## Locating a target minimum direct gap for PbSe (single layer) by scanning the biaxial strain in its plane

Using GPAW at the PBEsol level, we search for the biaxial strain in its plane that brings the minimum direct gap of PbSe (single layer) to 1.003 eV within 0.010 eV. Runs are available at -2, -1, 0, +1 and +2 % and at no intermediate values.

Initially, at 0 %, the value is 1.113 eV. Above target after one run, the search continues at -2 %, with a result of 0.998 eV. Since this matches the target of 1.003 eV within the tolerance, no further runs are needed. Exactly 1.003 eV corresponds, by interpolation, to roughly -1.91 %.